Calculations with PET-OMat-S+D3(BJ) in UPET are used to find the strain along [001] under uniaxial stress at which ScInN2 (P4/mmm) has a density of 6.530 g/cm³, to within 0.005 g/cm³. The choice is limited to -1.5, -0.75, 0, +0.75 and +1.5 %, because runs were possible only at these settings.

We start at 0 %, which gives 6.486 g/cm³. Up to this point the value was too low. It is known that stretching a crystal usually lowers its density, so the search moved to -1.5 % and obtained 6.532 g/cm³. The result lies close enough to 6.530 g/cm³ to count as a match, and the search stopped here.